Calculations with HSE06@PBE in GPAW were run on one candidate at a time to find which of 10 crystals that contain silicon had a band gap of 3.697 eV, within 0.200 eV. Structural relaxation had been done earlier with r2SCAN, and those structures were used as input. Values of mean atomic mass, available in advance for all candidates, are listed here.

```
candidate	structure	mean atomic mass (u)
Zr2SiGeO8	P2/m	34.3
SiO2	I4_1/amd	20.0
SiGe3Sn2N8	Pm	42.5
HfSi3S8	C2/m	43.3
Si2CO6	C222	18.2
SiGeSn2O8	I-4	38.8
Si3Ge2SnN8	C2	32.9
MgSiO3	R-3	20.1
Si2GePbO8	P3	38.7
AuSi2N3	Cmc2_1	49.2
```

In earlier results for crystals that contain silicon, a smaller band gap was mostly found where the mean atomic mass was higher. This trend guided the search.

The search began with HfSi3S8, whose band gap came out as 1.181 eV.

The result was below the target, so the next candidate had a lower mean atomic mass. This was Si3Ge2SnN8 (32.9 u), which gave 3.789 eV.

With a result within the tolerance around the target of 3.697 eV, this crystal was taken as the match after two runs.